# In search of the right strain along [010] under uniaxial stress: the uniaxial stress of W4TeSe4S3 (Cm)

Calculations with r2SCAN+D3(BJ), performed in VASP, are used to locate the strain along [010] under uniaxial stress at which W4TeSe4S3 (Cm) has a uniaxial stress of 1.45 GPa, within 0.30 GPa. Calculations are available only at the following settings: -1.6, -0.8, +0.8 and +1.6 %.

A first calculation at +1.6 % yields 3.01 GPa. It is well established that more stretching needs more tensile stress. As the current result was too high, the setting +0.8 % was the sensible next choice, and it returned 1.56 GPa. With this result inside the tolerance, the search is complete after two runs.